The aim is to find which of 14 crystals of three elements has an effective hole mass of 0.85 mₑ, within 0.04 mₑ. The effective hole mass is calculated for one candidate at a time with r2SCAN in GPAW 26.7.0. All structures had previously been relaxed with rev-vdW-DF2. Earlier calculations give the minimum direct gap for every candidate, as shown in the following table.

```
candidate  structure  minimum direct gap (eV)
W2TeSe3       Pmn2_1                    1.164
SnPbI4          P2/m                    2.250
Ge4TeSe3        P4mm                    0.596
SnPbBr4         P2/m                    2.480
Ge2SeS        Pmn2_1                    1.278
Lu2Ge2Te5      P-3m1                    0.900
Ge2PBr        Pmn2_1                    1.386
LiBiO2          P4mm                    1.944
LiPO2           P4mm                    1.724
GeBi4Te7       P-3m1                    0.617
GeSnS2        P4/nmm                    0.426
Y2Ge2Te5       P-3m1                    0.988
LiSbO2          P4mm                    1.976
MgGe3O4         Amm2                    2.204
```

For crystals of three elements, earlier results link a larger minimum direct gap with a larger effective hole mass in most cases. Candidates are picked on that basis.

The search starts with GeBi4Te7, which gives 0.08 mₑ. Below target. Next is LiBiO2, chosen for its larger minimum direct gap (1.944 eV), with the result 0.85 mₑ. This is within the tolerance. The search ends after two runs with this crystal.